For ZnS (wurtzite), we look for the biaxial strain in the (0001) plane that brings the band gap to 2.766 eV, allowing a deviation of 0.008 eV, and we do so by running r2SCAN calculations in VASP. We should keep in mind that runs are possible only at 0, +0.75, +1.5 and +2.25 %.

At +1.5 %, the first calculation gives a value of 2.717 eV.

The value is below the target, but from one run alone we cannot tell in which direction to go. A second run at +0.75 % gives 2.771 eV.

Since this is within the tolerance of the target, the search ends at this point.

If we interpolate between the runs, the value of exactly 2.766 eV corresponds to about +0.819 %.